## Minimum direct gap of ZnSe (R3m) tuned by thickness of a film with (11-20) faces

Aim of this series: the thickness of a film with (11-20) faces giving ZnSe (R3m) a minimum direct gap of 2.970 eV within 0.050 eV, found from runs with optB88-vdW in SIESTA. The crystal structures had been relaxed with HSE06 before these calculations. We could run the calculations at 4, 6, 8 and 10 Å, and at no other settings.

Run 1 was made at 6 Å and gave 2.394 eV. Too low. With only one point the direction was not known, so a second run followed at 10 Å, giving 2.078 eV. Since the last step had gone the wrong way, a run on the other side, at 4 Å, was made next. It gave 3.001 eV. That met the target within the tolerance. The search was closed after three runs.

The full list of runs, in order of execution, is given below.

\begin{tabular}{lr}
\hline
thickness (Å) & minimum direct gap (eV) \\
\hline
6 & 2.394 \\
10 & 2.078 \\
4 & 3.001 \\
\hline
\end{tabular}